This search goes through 10 crystals of the CsCl type to find an effective electron mass of 0.532 mₑ, within 0.004 mₑ. We calculate the effective electron mass with PBE in VASP for one crystal at a time. The table below lists the band gap of every candidate, taken from earlier calculations.

| candidate | band gap (eV) |
|---|---|
| CsI | 3.7 |
| RbAu | 0.4 |
| KI | 3.2 |
| TlI | 1.8 |
| NaF | 5.7 |
| NaI | 2.3 |
| NaCl | 4.0 |
| CsAu | 1.1 |
| NaBr | 2.9 |
| InI | 1.0 |

Earlier results for crystals of the CsCl type guide the search. In these crystals, the effective electron mass is mostly larger when the band gap is larger. A first calculation for TlI yields 0.315 mₑ. The result lies below the target. We therefore turn to NaCl, whose band gap of 4.0 eV is larger, and obtain 0.374 mₑ. Since the value is too low, we choose NaF, with a larger band gap of 5.7 eV. The calculation gives 0.532 mₑ. So the search ends here, with the crystal it looks for.